We look for the strain along [110] under uniaxial stress that brings the transverse strain of AlPtMo6 (Pm-3) to -0.90 % (tolerance 0.09 %), calculating with PBEsol in VASP. Runs are restricted to -3, -1.5, +1.5 and +3 %, and no other settings can be requested.

The first run, at -3 %, gives 0.97 %. The current result is too high, and a crystal that is stretched in one direction usually shrinks across it. The search therefore moves to -1.5 % and obtains 0.47 %. A linear estimate from the last two points puts the target near +2.6 %. We run at +3 %, the closest setting, and get -0.89 %. This is within the tolerance, so the search ends.